### Step by step: matching a target volume per atom among crystals of space group P-43m

Our goal is a crystal with a volume per atom of 17.39 Å³, within 0.80 Å³, chosen from 13 crystals of space group P-43m. The calculations use PBE in VASP 6.6.1, and we run them for one candidate at a time. The table below lists the mean atomic mass of each candidate, which is already known:

| candidate | mean atomic mass (u) |
|---|---|
| Hf3As4 | 119.3 |
| CdHg3S4 | 105.3 |
| Mg3ZnS4 | 33.3 |
| Be3S5 | 23.4 |
| MoSi7 | 36.6 |
| Zn3S4 | 46.3 |
| V3AlN4 | 29.5 |
| SiF7 | 20.1 |
| Zn3CdTe4 | 102.4 |
| Si7Ge | 33.7 |
| ScIn4 | 100.8 |
| SeS4 | 41.4 |
| LiBe4 | 8.6 |

Among crystals of space group P-43m, a higher mean atomic mass mostly goes together with a larger volume per atom, as earlier results show. This gives us a useful hint for choosing the next candidate.

We start with Zn3CdTe4, whose volume per atom comes out as 31.07 Å³. The result is above the target. Moving to a lower mean atomic mass leads to Be3S5, whose mean atomic mass is 23.4 u. The calculation gives 16.84 Å³. We can stop here: this crystal meets the target of 17.39 Å³.